## Selecting crystals that contain yttrium by Young's modulus

Which of 10 crystals that contain yttrium has a Young's modulus of 127.32 GPa, within 10.00 GPa? Candidates are calculated one after another with PBEsol in Quantum ESPRESSO. The table lists the volume per atom for each candidate, known from earlier calculations.

```
candidate         volume per atom (Å³)
CaYSbS (P4/mmm)                   26.0
YVO4 (I4_1/amd)                   13.2
YSc2AlN4 (P2/m)                   11.4
Na3YIn2S6 (C2/m)                  21.3
YInN2 (P-4m2)                     16.6
LiYSe2 (R-3m)                     22.2
YTe (WC type)                     28.3
YB2 (P6/mmm)                      11.8
YPO4 (I4_1/amd)                   11.9
Y3ScS4 (Pm-3m)                    19.6
```

Earlier results for crystals that contain yttrium show that those with a larger volume per atom mostly have a lower Young's modulus. This guides the choice among the candidates.

For YSc2AlN4, the first candidate, the calculation gives 336.57 GPa.

Too high a value calls for a larger volume per atom. The candidate LiYSe2, with 22.2 Å³, is calculated next and gives 70.29 GPa.

Joining the two latest results by a straight line points to a volume per atom of roughly 19.9 Å³. Y3ScS4, with 19.6 Å³, is nearest among those left and yields 127.61 GPa.

That value meets the target of 127.32 GPa, so this crystal is the one looked for.